This section follows a search for the pressure that brings the volume per atom of Ta3SbO10 (P4mm) to 18.237 Å³, with a tolerance of 0.070 Å³, based on PBE runs in SIESTA. Runs are available at 0, 3, 6 and 9 GPa and at no other settings, which means the setting in question can only be one of these.

A first calculation at 0 GPa yields 19.095 Å³. It is known that pressure lowers the volume per atom. With the current value too high, this pointed the search toward 6 GPa, and the run there gave 18.198 Å³. Since the value is within the tolerance, the search ends at this run, having used two runs in total. By interpolation between the runs, exactly 18.237 Å³ would fall at about 5.74 GPa.